Calculations with PBEsol in VASP are used to find the strain along [0001] under uniaxial stress at which the band gap of Zn3AlGaO6 (R3m) equals 1.208 eV to within 0.010 eV. Only -3, -1.5, 0, +1.5 and +3 % are available as settings for the runs.

The initial calculation is made at 0 % and returns 1.281 eV.

Too high. With one point the trend is unknown, so +3 % is tried next, giving 1.120 eV.

By a linear estimate the target lies at about +1.4 %. The nearest setting, +1.5 %, is run next and gives 1.203 eV.

The search ends here, since the result is close enough to the target. Total: three runs.